# Searching crystals that contain sulfur for one with the wanted Debye temperature

Here is how I searched 12 crystals that contain sulfur for a Debye temperature of 235.60 K, to within 8.00 K. Each candidate was calculated separately with r2SCAN in the unnamed code.

The mean atomic mass is already known for every candidate, and I list it below.

| candidate | structure | mean atomic mass (u) |
|---|---|---|
| Sn3Se2S | Immm | 91.02 |
| ZrSF2 | P4/mmm | 40.32 |
| Hg4SeS3 | P3m1 | 122.19 |
| Cd3SeS2 | Imm2 | 80.05 |
| SrCaS2 | P4/mmm | 47.95 |
| CuInS2 | I-42d | 60.62 |
| ZnCd2Se2S | I-4m2 | 80.03 |
| Eu3Te2S | P-3m1 | 123.86 |
| Cd4SeS3 | P3m1 | 78.10 |
| Mg2HgSeS2 | Cm | 65.38 |
| Mg2Zn2SeS3 | P3m1 | 44.32 |
| ZnGa2CdCu2S6 | P1 | 53.06 |

From what we already know about crystals that contain sulfur, a lower Debye temperature usually comes with a higher mean atomic mass. That guided the next pick.

The first crystal I calculated was Mg2Zn2SeS3, which gave 329.31 K.

Too high. Next I took Cd4SeS3, whose mean atomic mass is higher (78.10 u), and got 205.18 K.

A linear estimate from the two latest results gives a mean atomic mass near 69.82 u. I picked Mg2HgSeS2, whose mean atomic mass of 65.38 u is closest, and found 231.85 K.

So this one fits, and I did not need to look further.